Calculations with MS2 in VASP are used to find the biaxial strain in the (0001) plane at which Hf3Si3N8 (R3) has a density of 7.41 g/cm³, to within 0.02 g/cm³. No settings other than 0, +1.5, +3 and +4.5 % were considered in the runs.

At +3 %, the first run yields 7.25 g/cm³. The result is too low, and stretching a crystal usually lowers its density. The next setting is therefore +1.5 %, for which 7.40 g/cm³ is obtained. This is within the tolerance, and the search is ended.